The band gap of NaI (rock salt) is to be brought to 3.57 eV, within 0.02 eV, by a suitable choice of share of I replaced by Br. The calculations use PBEsol in Quantum ESPRESSO 7.5. Runs are possible at 0, 25, 50, 75 and 100 %, and not at any setting in between.

At 25 %, the first run yields 3.65 eV. The value is too high, but one run alone does not show the direction. A run at 75 % follows and gives 3.88 eV.

Following a straight line through the last two runs, the target lies near 8 %. The next run uses 0 %, the nearest setting, and gives 3.58 eV. The target, 3.57 eV, is reached within the tolerance, so the search ends.